# On the share of S replaced by Se required for a given lattice parameter a of GeS (R3m)

The aim is to find the share of S replaced by Se at which the lattice parameter a of GeS (R3m) equals 3.915 Å, within a tolerance of 0.009 Å. The calculations use rev-vdW-DF2 in CP2K 2026.2. The set of settings at which calculations were possible is limited to 0, 25, 50, 75 and 100 %.

The starting point is 75 %, for which the calculation returns 3.954 Å. The value lies above the target. To establish the direction in which to proceed, a second run is made at 25 %, with the result 3.865 Å. Drawing a straight line through the two most recent results suggests about 53 %. The run is therefore made at 50 %, the nearest available setting, and yields 3.911 Å. The target is thus reached within the tolerance, and the search ends here.